Setting thickness of a film with (100) faces to obtain a target surface energy for Si2GeC (P-4m2)

Runs with PBEsol in Quantum ESPRESSO 7.5 were made to find the thickness of a film with (100) faces at which Si2GeC (P-4m2) had a surface energy of 1.215 J/m², within 0.040 J/m². The workflow allowed runs at 5.2, 8.7, 12.2 and 15.6 Å and at no other settings.

Starting at 12.2 Å, the calculated value was 0.652 J/m². As the value fell short of the target and one run could not show the direction, a second run was made at 8.7 Å. It returned 0.960 J/m². The previous step moved in the right direction without reaching the target, so the search continued at 5.2 Å, which gave 1.241 J/m². This was within the tolerance of the target, and the search ended after three runs.